### Screening crystals that contain potassium for a wanted band gap

The aim is to find which of 9 crystals that contain potassium has a band gap of 2.561 eV, within 0.100 eV. The band gap is calculated for one candidate at a time with AM05 in VASP. All structures used here had first been relaxed with r2SCAN. Below, the table lists the mean atomic mass of each candidate, which is already known.

| candidate | structure | mean atomic mass (u) |
|---|---|---|
| KNa3Ga6 | I4mm | 52.64 |
| K2AgSbF6 | Fm-3m | 42.18 |
| KNaLi6Pb2O8 | P1 | 35.90 |
| CsKNb2O6 | R3m | 45.38 |
| KCo2As2 | I4/mmm | 61.36 |
| K2TaCl6 | Fm-3m | 52.43 |
| KNaNb2O6 | R3m | 34.39 |
| KNa2SbS4 | I-42m | 41.88 |
| KLiNb2O6 | R3m | 32.78 |

Among crystals that contain potassium, a higher mean atomic mass has mostly come with a smaller band gap in earlier results. The search used this to decide which candidate to try.

For the first candidate, KNaNb2O6, the result is 2.303 eV.

The result is below the target, so we choose a crystal with a lower mean atomic mass, namely KLiNb2O6 (32.78 u). It gives 2.545 eV.

The result matches the target of 2.561 eV within the tolerance, so this crystal is the one sought.